We search 15 crystals with the cubic perovskite structure for a bulk modulus of 78.78 GPa, within 3.00 GPa, calculating one candidate at a time with PET-MAD-S 1.6 in UPET 0.3.1.

We begin from the formation energies obtained in earlier calculations, shown for each candidate in the table that follows.

\begin{tabular}{lr}
\hline
candidate & formation energy (eV/atom) \\
\hline
KBaF3 & -3.229 \\
TlPbI3 & -0.759 \\
MgAgF3 & -2.779 \\
CsScBr3 & -1.959 \\
CsSrF3 & -3.707 \\
LiSrH3 & -0.588 \\
CsCdCl3 & -1.801 \\
RbPbI3 & -1.244 \\
BaCuF3 & -2.842 \\
KPtF3 & -1.788 \\
RbHgCl3 & -1.382 \\
NaMgF3 & -3.489 \\
BaNaF3 & -3.636 \\
BaLiH3 & -0.613 \\
KMgF3 & -3.605 \\
\hline
\end{tabular}

Within crystals with the cubic perovskite structure, those with a higher formation energy have in earlier results mostly shown a lower bulk modulus, so the formation energy serves as a guide when choosing among the candidates. For the first candidate, RbHgCl3, the calculation gives 32.42 GPa. As this falls short, the next choice is NaMgF3, whose formation energy of -3.489 eV/atom is lower, and its result is 80.14 GPa. We have therefore found the crystal in question and can stop here.